We determine the share of Zr replaced by Sc at which ZrB2 (P6/mmm) has a shear modulus of 201.1 GPa. The tolerance is 0.2 GPa. Calculations use PET-OMAD-S as implemented in UPET. Calculations are available only at 0, 33.3, 66.7 and 100 %.

We start at 66.7 %. This gives 191.2 GPa. The first value is too low. To learn which way to move, we run at 0 %. This gives 201.2 GPa. With this result inside the tolerance, the search stops. An interpolation between the runs places exactly 201.1 GPa near 0.7 %.